**A target minimum direct gap among crystals of two elements**

Here we search among 11 crystals of two elements for one with a minimum direct gap of 2.02 eV, within 0.20 eV. Each candidate is calculated in turn with PBE in Elk 10.4.9. Before these calculations, the structures were relaxed with a different method, PBEsol.

The mean atomic mass needs no new calculation. The values for all candidates are these:

```
candidate,structure,mean atomic mass (u)
CaF2,Pnma,26.02
Cs3Bi,Fm-3m,151.93
SiSn,zinc blende,73.40
AlP,zinc blende,28.98
MgS,wurtzite,28.18
ZnSe,wurtzite,72.18
BaCl2,fluorite,69.41
BP,zinc blende,20.89
Si7Sn,I-42m,39.41
MgTe,wurtzite,75.95
MgO,P4_2/mnm,20.15
```

Previous results for crystals of two elements point to a simple trend, in which those with a higher mean atomic mass mostly have a smaller minimum direct gap. The choice of candidates follows this trend.

Starting with MgS, we get 3.47 eV. Too high, so we move to a higher mean atomic mass and try Si7Sn (39.41 u). Its result is 0.61 eV. The straight line through the last two results meets the target at a mean atomic mass of about 33.87 u, so AlP, with 28.98 u, comes next. It gives 3.26 eV. After three runs, the search stops without finding the crystal. The rule behind the search places its mean atomic mass between 28.98 u and 39.41 u, and no candidate left untried has a value there. The nearest we came was AlP, with 3.26 eV.